Calculations with G0W0@PBE in VASP 6.6.1, done one candidate at a time, are used to find which of 12 crystals of two elements has a minimum direct gap of 8.9 eV within 0.3 eV. Structural relaxation preceded these calculations and was done with PBEsol.

The table lists the candidates with their known mean atomic masses.

<table>
<tr><th>candidate</th><th>structure</th><th>mean atomic mass (u)</th></tr>
<tr><td>MgSe</td><td>rock salt</td><td>51.64</td></tr>
<tr><td>Rb2S</td><td>antifluorite</td><td>67.67</td></tr>
<tr><td>MgCl2</td><td>Pnnm</td><td>31.74</td></tr>
<tr><td>SiO2</td><td>Pna2_1</td><td>20.03</td></tr>
<tr><td>Mg3Sb2</td><td>P-3m1</td><td>63.29</td></tr>
<tr><td>Mg3P2</td><td>P-3m1</td><td>26.97</td></tr>
<tr><td>Li3Sb</td><td>P6_3/mmc</td><td>35.65</td></tr>
<tr><td>BeO</td><td>wurtzite</td><td>12.51</td></tr>
<tr><td>SrC2</td><td>I4/mmm</td><td>37.21</td></tr>
<tr><td>Mg2Ge</td><td>antifluorite</td><td>40.41</td></tr>
<tr><td>SiO2</td><td>P4_12_12</td><td>20.03</td></tr>
<tr><td>BAs</td><td>zinc blende</td><td>42.87</td></tr>
</table>

In earlier results for crystals of two elements, crystals whose mean atomic mass is higher mostly had a smaller minimum direct gap. The search follows this rule within the family.

The first candidate is BeO, with a minimum direct gap of 10.4 eV. With the result too high, SiO2 (Pna2_1) is chosen for its higher mean atomic mass of 20.03 u. It returns 8.8 eV. The search ends here, since this crystal meets the target of 8.9 eV.